**Tuning the density of K3Nb3B2O12 (P31m) by biaxial strain in the (0001) plane**

At what biaxial strain in the (0001) plane does K3Nb3B2O12 (P31m) have a density of 3.77 g/cm³, to within 0.01 g/cm³? I find out with calculations in VASP 6.6.1, using PBEsol. The available settings are limited to 0, +0.8, +1.6 and +2.4 %. No other settings can be run.

A first calculation at 0 % yields 3.84 g/cm³. With the value too high at this point, I use the fact that stretching a crystal usually lowers its density. Accordingly I run +0.8 % next, which gives 3.81 g/cm³. A straight line through the last two runs reaches the target at about +1.87 %. The nearest setting available is +1.6 %, which gives 3.77 g/cm³. This result lies close enough to 3.77 g/cm³, and the search ends after three runs.